There are 9 crystals of the CsCl type to choose from, and the target is a formation energy of −0.36 eV/atom, within 0.03 eV/atom. Each candidate gets its own revPBE calculation in GPAW 26.7.0.

Already on hand for all candidates is the mean atomic mass, given below.

| candidate | mean atomic mass (u) |
|---|---|
| NbCu | 78 |
| AlFe | 41 |
| AlNi | 43 |
| AlRu | 64 |
| TiFe | 52 |
| CoSi | 44 |
| ZrCu | 77 |
| VFe | 53 |
| TaCu | 122 |

Among crystals of the CsCl type, a higher mean atomic mass has mostly gone together with a higher formation energy in earlier results, and that pattern guides the search.

Starting with ZrCu, the calculation gives −0.12 eV/atom. Too high, then. Next is VFe, whose mean atomic mass of 53 u is lower, and it yields −0.12 eV/atom. Since the value is above the target, AlNi follows, its mean atomic mass of 43 u being lower. It returns −0.64 eV/atom. Since the value is below the target, TiFe follows, its mean atomic mass of 52 u being higher. It returns −0.39 eV/atom. That matches the target of −0.36 eV/atom, so this crystal is the one sought.